# Finding a chosen Fermi velocity among crystals that contain copper

The target is a Fermi velocity of 2.020 ×10⁵ m/s, within 0.300 ×10⁵ m/s. There are 11 crystals that contain copper to choose from. Candidates are calculated one by one, using PBE in VASP 6.6.1. Each candidate's mean nearest-neighbour distance comes from an earlier calculation. The table gathers these values.

| candidate | structure | mean nearest-neighbour distance (Å) |
|---|---|---|
| MnZn2Cu | P4/mmm | 2.626 |
| CaCuSeO | Pmmm | 2.306 |
| MnAlCoCu | P4mm | 2.516 |
| GaCuO2 | P3m1 | 1.925 |
| Zn2CuAg | P4/mmm | 2.621 |
| V2AlCu | P3m1 | 2.641 |
| CuAuPtSn | F-43m | 2.802 |
| CoNi2Cu | P-6m2 | 2.475 |
| Co2CuPd | P4mm | 2.507 |
| ZnCuO2 | P-4m2 | 1.989 |
| HfAlCu2 | P4mm | 2.614 |

For crystals that contain copper, earlier results link two properties. When the mean nearest-neighbour distance is larger, the Fermi velocity is mostly higher. The search follows this trend.

First comes MnAlCoCu. Its result is 4.529 ×10⁵ m/s. The result is above the target. A crystal with a smaller mean nearest-neighbour distance is needed. CaCuSeO has a mean nearest-neighbour distance of 2.306 Å, and it gives 4.948 ×10⁵ m/s. CaCuSeO shows the limits of the guide. Its result is further from the target. The mean nearest-neighbour distance does not explain everything. The search goes on. To lower the result, ZnCuO2 is tried, with a smaller mean nearest-neighbour distance of 1.989 Å. It gives 1.897 ×10⁵ m/s. This is the crystal we were looking for.